Finding the biaxial strain in the (100) plane that gives Ta2W2Se3S5 (Cm) a chosen density

Here the task is to find the biaxial strain in the (100) plane that brings the density of Ta2W2Se3S5 (Cm) to 7.6 g/cm³, with a tolerance of 0.1 g/cm³. The runs are done with PBE+D3(BJ) in GPAW 26.7.0. Runs are possible at 0, +1.5, +3 and +4.5 %, and at no other settings.

Starting at 0 %, I find 8.2 g/cm³. The current result is too high. I use the fact that stretching a crystal usually lowers its density, so +1.5 % is the natural next step. It gives 8.0 g/cm³. The linear estimate from the last two runs is about +4.5 %. The nearest setting I can use is +4.5 %, and there I obtain 7.6 g/cm³. That is within the tolerance, so I stop here.